The search concerns GaAs (zinc blende): which strain along [001] under uniaxial stress gives a volume per atom of 22.81 Å³, within 0.02 Å³? It is carried out with PBEsol in Quantum ESPRESSO 7.5. Only the settings 0, +1.5, +3 and +4.5 % can be used for runs.

First, +4.5 % is tried, giving 23.09 Å³. The value so far is too high. Since stretching a crystal usually gives it more volume, +1.5 % was run next. It gave 22.80 Å³. This result lies within the tolerance, so no further runs are needed. Total: two runs.